## Selection of a crystal by substitution energy from selenium-doped crystals that contain nitrogen

We sought, among 14 selenium-doped crystals that contain nitrogen, a crystal with a substitution energy of 4.4 eV to within 0.2 eV. Candidates were calculated one after another with r2SCAN using VASP 6.6.1.

Earlier calculations provide the distance to the site's neighbours for all candidates, as summarised below.

```
candidate  crystal structure                      defect  mean distance to neighbours (Å)
B2PN                   P-4m2  Se-doped, cell of 32 atoms                           1.9994
Zr4CN3                  P2/m  Se-doped, cell of 32 atoms                           2.5437
Ti2AlN              P6_3/mmc  Se-doped, cell of 32 atoms                           2.3257
Sc5AlN6                 P2/m  Se-doped, cell of 24 atoms                           2.4578
AlGa3P2N2               P3m1  Se-doped, cell of 32 atoms                           2.4783
YN                 rock salt  Se-doped, cell of 54 atoms                           2.6595
Ga4InN5                  I-4  Se-doped, cell of 30 atoms                           2.3809
Ga2PN                     Cm  Se-doped, cell of 32 atoms                           2.4656
Al2PN                   R-3m  Se-doped, cell of 28 atoms                           2.5183
NbN                NiAs type  Se-doped, cell of 36 atoms                           2.4107
InN                 wurtzite  Se-doped, cell of 48 atoms                           2.1016
Al4PN3                  P3m1  Se-doped, cell of 32 atoms                           2.4052
HfTi2CN2              I4/mmm  Se-doped, cell of 30 atoms                           2.4682
Si3N4                   P31c  Se-doped, cell of 28 atoms                           1.9589
```

Earlier results establish a tendency within selenium-doped crystals that contain nitrogen: those with a larger distance to the site's neighbours mostly have a lower substitution energy. The candidates were chosen with this in mind.

1. The calculation for Se-doped AlGa3P2N2, taken first, gives 0.6 eV.
2. To raise the result, we selected a crystal with a smaller distance to the site's neighbours: Se-doped InN, at 2.1016 Å. Its calculation yields 4.5 eV.

This crystal thus satisfies the target of 4.4 eV within the tolerance and is the one sought.